The search covers 9 crystals that contain sodium, with a target bulk modulus of 30 GPa and a tolerance of 7 GPa. Calculations are made with PBEsol in VASP, one candidate at a time.

Earlier calculations give the following values of volume per atom for the candidates.

```
candidate	structure	volume per atom (Å³)
NaTi2BiO6	Fm-3m	11.5
Na2Pt	P6_3/mmc	20.6
NaTiS2	R-3m	17.5
Na2NbVO6	Fm-3m	11.2
CsNaH2	R-3m	21.3
NaLaMg4As4	P2/m	23.7
NaLiNb2O6	C2/c	13.1
BaNaSrClO6	F-43m	12.3
Na3VSe4	I-43m	23.9
```

For crystals that contain sodium, earlier calculations indicate that the bulk modulus is mostly lower where the volume per atom is larger. Candidates are selected with this in mind.

1. For BaNaSrClO6, the first candidate, the bulk modulus comes out as 98 GPa.
2. This is too high, so a crystal with a larger volume per atom is taken next: NaTiS2, with 17.5 Å³. It gives 68 GPa.
3. Since the value is too high, Na2Pt is calculated next for its larger volume per atom of 20.6 Å³. The result is 34 GPa.

The search among the crystals ends here, since this one fulfils the condition.